# A search over the pressure for a chosen minimum direct gap of YAlN2 (P3m1)

At which pressure does the minimum direct gap of YAlN2 (P3m1) reach 2.64 eV, within 0.01 eV? We answer this with a series of revTPSS calculations in VASP 6.6.1. All structures had previously been relaxed with PBEsol, a different method from the one used for the properties. Because the runs could be performed only at 0, 1.5, 3 and 6 GPa, the search for the wanted value is restricted to these settings.

The first run, at 0 GPa, gives 2.42 eV. With the first run at a limit of the range and its value too low, the search could move in one direction only. It turned next to 1.5 GPa, and the result was 2.47 eV. The straight line through the two latest points crosses the target at about 6.6 GPa, and the nearest available setting, 6 GPa, yields 2.64 eV. The result falls within the tolerance, which ends the search after three runs.